Calculations with rev-vdW-DF2, run in Quantum ESPRESSO 7.5, are used here to find which of 8 crystals that contain chlorine has a density of 3.3 g/cm³, within a tolerance of 0.2 g/cm³, testing one candidate at a time.

The following table shows the mean atomic mass of each candidate, a property available before the search begins.

```
candidate          mean atomic mass (u)
InCl3 (P2_1/c)                       55
SCl6 (Im-3m)                         35
InAuBrCl (Amm2)                     107
W4PCl (P4mm)                        134
BiSeCl (P6_3mc)                     108
SnPbCl4 (P2/m)                       78
BeCl2 (CdI2 type)                    27
CuBiSeCl2 (Cmcm)                     84
```

In earlier results for crystals that contain chlorine, the mean atomic mass and the density have mostly risen together, so that a higher mean atomic mass meant a higher density. The search follows this trend. We start with InAuBrCl. Its density is 7.1 g/cm³. Too high, so we move to a lower mean atomic mass. The choice is InCl3, whose mean atomic mass is 55 u, and its result is 3.2 g/cm³. The target of 3.3 g/cm³ has now been reached closely enough, and this crystal ends the search after two runs.